Search for the biaxial strain in the (001) plane that gives K3TeF (Pm-3m) the wanted band gap

The aim is to find the biaxial strain in the (001) plane at which K3TeF (Pm-3m) has a band gap of 2.64 eV (within 0.01 eV), using PBE calculations carried out with FLEUR. The geometries used here come from an earlier relaxation with PBEsol. Runs are restricted to -2.4, -1.2, 0, +1.2 and +2.4 %.

The first run, at 0 %, gives 2.58 eV. With the result too low and no direction yet known, a second calculation at +1.2 % gives 2.45 eV. Since the result moved the wrong way, −1.2 % is tried next, which lies on the other side and gives 2.62 eV. Moving in the same direction but further, to −2.4 %, yields 2.65 eV. This lies within the tolerance, so the search ends here.